There are 12 crystals that contain sodium to choose from. The aim is a formation energy of -1.580 eV/atom, within 0.070 eV/atom. Candidates are calculated one after the other with r2SCAN+rVV10 in the unnamed code.

We already have the volume per atom of each candidate from earlier calculations. The values are as follows.

```
candidate,volume per atom (Å³)
Na2Li4MnCl8 (I4/mmm),19.58
CsNaSe (P4/nmm),37.05
NaCuSe (P4/nmm),18.35
NaAgSe (P4/nmm),21.23
NaTaNbCuO6 (R3),11.28
K2Na2I2O (I4/mmm),30.03
NaCNO (Cm),13.39
NaAuSe (P4/nmm),20.88
KNaLi6Pb2O8 (P1),11.76
K3NaSe2O8 (P-3m1),15.34
NaLiTaNbO6 (R3),11.23
NaY2CuS4 (Cmcm),21.28
```

Earlier results for crystals that contain sodium show a pattern. Those with a larger volume per atom mostly have a higher formation energy. This guides our choice among them.

1. The first candidate is NaLiTaNbO6. Its formation energy comes out at -2.860 eV/atom.
2. The value is too low. We therefore choose a crystal with a larger volume per atom. That crystal is NaY2CuS4, with 21.28 Å³. It gives -1.949 eV/atom.
3. Since the result is too low, the next candidate has a larger volume per atom. It is K2Na2I2O, whose volume per atom is 30.03 Å³. The calculation gives -1.544 eV/atom.

The value meets the target of -1.580 eV/atom. The search ends with this crystal.